The target is an elastic constant C11 of 219 GPa, with a tolerance of 9 GPa, and the candidates are 11 crystals that contain indium. Their elastic constant C11 is calculated individually with MACE-MPA-0 in MACE 0.3.16.

Values of the mean nearest-neighbour distance are available for every candidate from prior calculations. They are given in the table.

```
candidate    structure  mean nearest-neighbour distance (Å)
In4SbAsP2        I-42m                               2.6476
InBSbAs            R3m                               2.2747
ScInN2          P4/nmm                               2.2438
Al5InAsN5         P3m1                               1.9441
AlGa4In3As8        R3m                               2.5187
AlInSbN            R3m                               2.1702
In2CdTe4           I-4                               2.8481
AlInS3             R32                               2.4684
InCuSn2          P-6m2                               2.7867
Mn3In2Ru3C2      P-4m2                               2.1869
AlIn3Cd2O8        R-3m                               2.0826
```

Among crystals that contain indium, a larger mean nearest-neighbour distance has mostly gone with a lower elastic constant C11 in earlier results, and the choice is made accordingly.

For InCuSn2, the first candidate, the calculation gives 63 GPa.

Since the value is too low, the search moves to a smaller mean nearest-neighbour distance and takes InBSbAs (2.2747 Å), which yields 85 GPa.

Too low a result calls for a smaller mean nearest-neighbour distance. The candidate Al5InAsN5, at 1.9441 Å, gives 216 GPa.

The crystal thus meets the target of 219 GPa, and no further candidate is examined.